Which of 10 crystals of three elements has an effective hole mass of 0.15 mₑ, within 0.03 mₑ? The effective hole mass is calculated with PBE+D3(BJ) in GPAW 26.7.0, one candidate at a time. The geometries were not optimised in these calculations but taken from an earlier relaxation with PBEsol. The following table gives the band gap for every candidate, taken from earlier calculations.

\begin{tabular}{lrr}
\hline
candidate & structure & band gap (eV) \\
\hline
ZnCO3 & R-3c & 3.73 \\
Li8SeS3 & Pm-3m & 4.04 \\
Si4PbC5 & P3m1 & 0.58 \\
Al4Sb3As & I-42m & 1.08 \\
Li8Se3S & Pm-3m & 3.68 \\
Al4BiSb3 & Pmm2 & 0.97 \\
Ga3AsP2 & Imm2 & 1.43 \\
Ga2HgSe4 & I-4 & 1.07 \\
GaIn4P5 & Imm2 & 0.81 \\
BaCa3O4 & C2/m & 3.01 \\
\hline
\end{tabular}

Earlier results for crystals of three elements show that those with a larger band gap mostly also have a larger effective hole mass, and this guides the choice among the candidates. The first calculation, for Ga2HgSe4, yields 0.23 mₑ. The last result lies above the target, which points to a crystal with a smaller band gap. GaIn4P5, at 0.81 eV, produces 0.15 mₑ. This is the crystal the search was meant to find, and it took two runs to reach it.